**Tuning SnS2 (R-3m) to a chosen minimum direct gap by varying the strain along [1-100] under uniaxial stress**

We want to find the strain along [1-100] under uniaxial stress that brings the minimum direct gap of SnS2 (R-3m) to 2.67 eV, give or take 0.01 eV, using mTASK in VASP. All calculations start from structures relaxed earlier with r2SCAN+D3(BJ). Runs can be done at 0, +1.5, +3 and +4.5 %, but not at any setting in between or beyond.

A first calculation at 0 % yields 2.70 eV. Starting at one end of the range gave a value above what we want. From here the search can only go one way, so we try +3 %. The result is 2.64 eV. From a straight line through the two latest results, the target should be reached at about +1.5 %. Running at +1.5 %, the nearest option, gives 2.67 eV. That meets the target of 2.67 eV. The search is complete after three runs.

All runs from this study are collected in the following table, from first to last.

```
strain (%)	minimum direct gap (eV)
0	2.70
3	2.64
1.5	2.67
```